For Hf2TiC3 (P2/m) I wanted the biaxial strain in the (001) plane at which the density reaches 10.81 g/cm³, within 0.03 g/cm³. I searched for it with PBEsol calculations in VASP 6.6.1. The settings are limited to -3.6, -2.4, -1.2 and 0 %, so any run has to use one of them.

The first run, at 0 %, gave 10.61 g/cm³. At this point the result was too low. It is known that stretching a crystal usually lowers its density, and that told me which side to search on. The next setting was -2.4 %, with a result of 10.98 g/cm³. The last two runs put the target at about -1.3 % on a straight line. At -1.2 %, the nearest available setting, I got 10.79 g/cm³. Since this lies within the tolerance, no further runs were needed. The search took three runs in total.